**Search over biaxial strain in the (001) plane for a target band gap of LiAgGeS3 (P2_1)**

At which biaxial strain in the (001) plane does the band gap of LiAgGeS3 (P2_1) reach 1.31 eV, within 0.01 eV? PBE calculations in Quantum ESPRESSO are used to find out. No settings other than -1, 0, +1 and +2 % can be run.

The search begins at +1 %, with a result of 1.40 eV. The value is too high, but a single point gives no direction. At -1 % the result is 1.57 eV.

A straight line through the last two runs reaches the target at about +2.1 %. The nearest available setting is +2 %, which gives 1.31 eV. The tolerance is met, and the search concludes.

The table gives every run in the order of execution.

| strain (%) | band gap (eV) |
|---|---|
| 1 | 1.40 |
| -1 | 1.57 |
| 2 | 1.31 |